## Finding a crystal with a target net spin moment per atom among crystals that contain manganese

The task: among 14 crystals that contain manganese, find one with a net spin moment per atom of 0.326 μB, within 0.050 μB. Each candidate takes a PBEsol calculation in VASP 6.6.1, run one after another.

Each candidate's density of states near the Fermi level is known from earlier calculations and is shown below.

```
candidate   structure  DOS within 0.2 eV of the Fermi level (states/eV per atom)
MnBeN2       P6_3/mmc                                                        0.4
Mn2Cu3           C2/m                                                        0.7
La2MnSiO6      P4/mmm                                                        0.2
MnHg2Pb2         Fmmm                                                        0.6
Sc2MnSiN4       P-6m2                                                        0.3
MnFe4          I4/mmm                                                        1.0
Mn2FePd4Pt       Pmm2                                                        0.8
BaMnWSiO6       F-43m                                                        0.4
MnCu2Sb       Heusler                                                        0.5
MnFe2CoNi4       Pmmm                                                        0.8
MnSnPN           P3m1                                                        0.5
MnNi2Pt          R-3m                                                        1.5
BaMnGe2        I4/mmm                                                        0.7
Mn6GaInN2      P4/mmm                                                        0.8
```

Earlier results for crystals that contain manganese show that those with a higher density of states near the Fermi level mostly have a larger net spin moment per atom. We use this to guide the choice.

1. We start with Sc2MnSiN4. Its net spin moment per atom comes out as 0.522 μB.
2. To come down, we choose La2MnSiO6, whose density of states near the Fermi level is lower, at 0.2 states/eV per atom. Its result is 0.333 μB.

That is close enough to the target of 0.326 μB, so this crystal is the answer.